### Selection of a crystal by longitudinal speed of sound from crystals of space group R3 that contain oxygen

This search runs through 9 crystals of space group R3 that contain oxygen one at a time, calculating the longitudinal speed of sound with LDA in VASP, until one gives 8.95 km/s within 0.10 km/s. The mean atomic mass of every candidate is already known and is listed below.

```
candidate  mean atomic mass (u)
YSc2InO6                   39.0
AlIn3O6                    46.7
Mg2SiGeO6                  24.5
SnPbBi2O6                  84.0
AlGa2InO6                  37.7
MgZnGe2O6                  33.1
AlGaIn2O6                  42.2
ScAl2GaO6                  26.5
Na2TaNbO6                  41.6
```

The choice of the next candidate follows a trend from earlier results for crystals of space group R3 that contain oxygen: where the mean atomic mass is higher, the longitudinal speed of sound is mostly lower. For AlGaIn2O6, the first candidate, the longitudinal speed of sound is 7.05 km/s. Too low. A crystal with a lower mean atomic mass is chosen, Mg2SiGeO6 (24.5 u), and gives 8.99 km/s. With this result inside the tolerance, the crystal is identified and the search is complete after two runs.